## Tuning the lattice parameter c of ZnSn4S5 (I4/mmm) by pressure

Using VASP with rev-vdW-DF2, runs at several values of the pressure are made until the lattice parameter c of ZnSn4S5 (I4/mmm) is within 0.050 Å of 27.976 Å. Runs are available only at the following settings: 0, 1.5, 3 and 4.5 GPa.

At 0 GPa, the starting point, the result is 28.705 Å. The value so far is too high. Since pressure usually shortens the lattice parameters, the next setting to try is 1.5 GPa, and it gives 28.257 Å.

Drawing a straight line through the last two results puts the target near 2.4 GPa. The closest setting on offer is 3 GPa, and it gives 27.956 Å. The result lies within the tolerance, and the search is finished.